### Finding the biaxial strain in the (100) plane at which Na2CO3 (C2/m) reaches a target minimum direct gap

Using GPAW with HSE06@PBE, we search for the biaxial strain in the (100) plane that gives Na2CO3 (C2/m) a minimum direct gap of 5.475 eV, accepting any result within 0.010 eV of this value. Before these calculations, the crystal structures had been relaxed with PBE. The setup permits computations at 0, +1.2, +2.4 and +3.6 %, and no further settings are included in the series.

The first run, at 0 %, gives 5.707 eV. With the first run placed at the outermost setting and its result above the target, every remaining candidate lies on one side. The next step is +2.4 %, and it gives 5.559 eV.

Fitting a straight line to the last two results suggests a setting of about +3.8 %. The run at +3.6 %, which is closest to this estimate, gives 5.476 eV. The result therefore agrees with the target of 5.475 eV within the tolerance, and no further runs are needed.

Below, the runs are listed one by one in the order in which they were made.

```
strain (%)  minimum direct gap (eV)
0                             5.707
2.4                           5.559
3.6                           5.476
```